The aim is to find the biaxial strain in the (001) plane at which Cd3Hg2Te3Se2 (R3m) has a mean nearest-neighbour distance of 2.7069 Å, within 0.0010 Å. The mean nearest-neighbour distance is calculated with Stillinger-Weber in LAMMPS. The settings at which a run can be performed are -0.8, 0, +0.8 and +1.6 %, and no intermediate values are available.

At +1.6 %, the first calculation yields 2.7139 Å. So far the result is too high. It is known that stretching a crystal usually moves its atoms apart. The next setting is therefore 0 %, and it yields 2.6999 Å.

By a linear estimate through the last two points, the target lies at about +0.80 %. The next run uses +0.8 % and yields 2.7068 Å. The value is within the tolerance. The search ends.

For reference, the runs described above are listed below in order of execution.

```
strain (%)	mean nearest-neighbour distance (Å)
1.6	2.7139
0	2.6999
0.8	2.7068
```